Question: which of 12 crystals of space group Cm that contain carbon has a density of 4.5 g/cm³, within 0.3 g/cm³? The density is calculated with PBE in Quantum ESPRESSO 7.5, one candidate at a time.

Known mean atomic mass of the candidates:

```
candidate	mean atomic mass (u)
TaNbCN	75.0
Zr3Hf3CN5	74.3
Zr2HfMoC4	63.1
GeSn2C	80.5
Nb2V2CN3	42.7
Hf2Ta3WC6	96.3
HfSnC2	80.3
Ta2NbCN2	82.5
Nb3W3C5	80.9
SiC	20.0
Na2LiC3N3O3	14.9
Sc3CoBC3	30.1
```

In earlier results for crystals of space group Cm that contain carbon, mean atomic mass and density mostly rise together, with a higher mean atomic mass corresponding to a higher density. Candidates are chosen accordingly.

Run 1: HfSnC2, density 8.2 g/cm³.

The result is too high. Zr2HfMoC4, with a lower mean atomic mass of 63.1 u, follows and gives 8.6 g/cm³.

With Zr2HfMoC4, the result moved away from the target instead of toward it. The mean atomic mass alone does not decide, and the search is continued. Since the result exceeds the target, the search turns to Sc3CoBC3, whose mean atomic mass is lower, at 30.1 u. Its result is 4.3 g/cm³.

This meets the target within the tolerance, and the search among the crystals ends here.